Tuning the density of ZnSiN2 (P3m1) through the biaxial strain in the (0001) plane

The biaxial strain in the (0001) plane is varied until the density of ZnSiN2 (P3m1) lies within 0.01 g/cm³ of 4.88 g/cm³. The density is obtained with PBEsol in VASP. Only the settings -0.75, 0, +0.75 and +1.5 % are available for calculation.

Run 1 is at 0 % and gives 4.83 g/cm³. The search has so far given a value that is too low. We used the fact that stretching a crystal usually lowers its density to choose the next setting. That setting is -0.75 %. The result is 4.88 g/cm³. The target is met within the tolerance. The search ends with this run.